For InSb (zinc blende), the thickness of a film with (110) faces giving an electron affinity of 4.198 eV within 0.020 eV is located by calculations with r2SCAN in VASP 6.6.1. All structures were relaxed with PBE before these calculations. Runs can be performed at 4.7, 9.4, 14.1 and 18.8 Å, and at no other setting.

At 4.7 Å, the first run yields 3.756 eV. The first run used the extreme setting at one end of the available range, and its value was already too low. Only settings on one side of it could therefore raise the value, and the next run used 14.1 Å, which gave 4.064 eV. Moving further in the same direction, the next run at 18.8 Å gives 4.209 eV, since the last step was not sufficient. The result agrees with the target of 4.198 eV within the tolerance, so no further runs were made.

Table of all runs, listed in the order in which they were carried out:

```
thickness (Å)  electron affinity (eV)
4.7                             3.756
14.1                            4.064
18.8                            4.209
```